This memo sets out a search for the biaxial strain in the (100) plane giving MnFe5Co (Cm) a mean nearest-neighbour distance of 2.4460 Å within 0.0008 Å, using PBE calculations in Quantum ESPRESSO. For this study, calculations are possible at 0, +0.5, +1 and +1.5 % and at no other setting.

We began at 0 %, which gives 2.4484 Å. Because the first setting was at the edge of the range and its value was too high, the remaining settings all lie in one direction. +0.5 % follows and returns 2.4446 Å. No setting meets the tolerance. The target of 2.4460 Å lies between the results for 0 % and +0.5 %, which are neighbouring settings, but neither is close enough. The nearer is +0.5 %, at 2.4446 Å. A straight line between the two results reaches the target at about +0.32 %.